This entry determines the biaxial strain in the (100) plane at which the maximum zone-centre phonon frequency without LO shift of BaTiO3 (P4mm) reaches 545.9 cm⁻¹, within 2.0 cm⁻¹, using PBEsol calculations in VASP 6.6.1. The data cover the settings 0, +0.8, +1.6 and +2.4 % and no others.

A first calculation at 0 % returns 522.8 cm⁻¹. Too low a value at the very first setting, which lies at one end of the range, leaves settings on one side only. Of these, +1.6 % is tried next and gives 545.4 cm⁻¹. That result meets the target of 545.9 cm⁻¹ within the tolerance, so no further runs are needed.